# Searching crystals of space group P4/mmm that contain palladium for a target maximum zone-centre phonon frequency without LO shift

Which of 9 crystals of space group P4/mmm that contain palladium has a maximum zone-centre phonon frequency without LO shift of 181 cm⁻¹, within 9 cm⁻¹? We calculate the maximum zone-centre phonon frequency without LO shift with PBEsol in VASP, one candidate after another.

Previous calculations already determine the mean nearest-neighbour distance for every candidate, which the table summarises.

| candidate | mean nearest-neighbour distance (Å) |
|---|---|
| Mn2CoPd | 2.519 |
| In4AuPd | 2.771 |
| CdPd | 2.809 |
| CoPdSi4 | 2.338 |
| Pd2SiGe | 2.613 |
| Ag2PdBr4 | 2.593 |
| Y3Zn2Pd | 3.012 |
| BaPd2P2 | 2.616 |
| CdPdO2 | 2.137 |

The choice follows a trend from earlier results for crystals of space group P4/mmm that contain palladium: where the mean nearest-neighbour distance is larger, the maximum zone-centre phonon frequency without LO shift is mostly lower.

Our first calculation, for CoPdSi4, gives a maximum zone-centre phonon frequency without LO shift of 396 cm⁻¹. The value exceeds the target, so we move to CdPd, whose mean nearest-neighbour distance of 2.809 Å is larger. It gives 186 cm⁻¹. This crystal is the one the search looks for, so it ends here.